**TaMo7 (C2/m): reaching a set volume per atom by adjusting pressure**

My target is a volume per atom of 15.42 Å³ for TaMo7 (C2/m), with a tolerance of 0.04 Å³. I vary the pressure and calculate each setting with EAM in LAMMPS. Runs are possible only at 0, 4, 8 and 16 GPa, so the answer has to come from these settings.

I started at 0 GPa, which gives 15.85 Å³.

The value so far was too high. Since pressure lowers the volume per atom, I moved to 8 GPa, on the side this points to, and obtained 15.40 Å³. With that, the target of 15.42 Å³ is met within the tolerance, after two runs in total.